Search among crystals of space group Immm for a specified effective hole mass

This search concerns 8 crystals of space group Immm, of which one with an effective hole mass within 0.1 mₑ of 0.4 mₑ is to be found. Each candidate is evaluated separately in VASP 6.6.1 with r2SCAN. All structures were relaxed beforehand with PBEsol, and these geometries were kept for the present calculations. The band gap of each candidate is known from earlier calculations and is listed below.

| candidate | band gap (eV) |
|---|---|
| Si3SnO8 | 4.388 |
| YSc2N3 | 0.370 |
| Na9SbP2 | 1.228 |
| Hf2TiSnO8 | 2.449 |
| Hf2GeSnO8 | 2.683 |
| SiSn3O8 | 2.118 |
| SiGeSn2O8 | 2.235 |
| ZrSi2SnO8 | 3.152 |

Among crystals of space group Immm, a larger band gap has mostly been found together with a larger effective hole mass in earlier results, and the search is guided accordingly.

Starting with ZrSi2SnO8, a value of 1.6 mₑ was obtained.

As the last result is too high, YSc2N3, with a smaller band gap (0.370 eV), was calculated next and gave 0.4 mₑ.

A suitable crystal has been found in YSc2N3, with 0.4 mₑ, after two runs in total.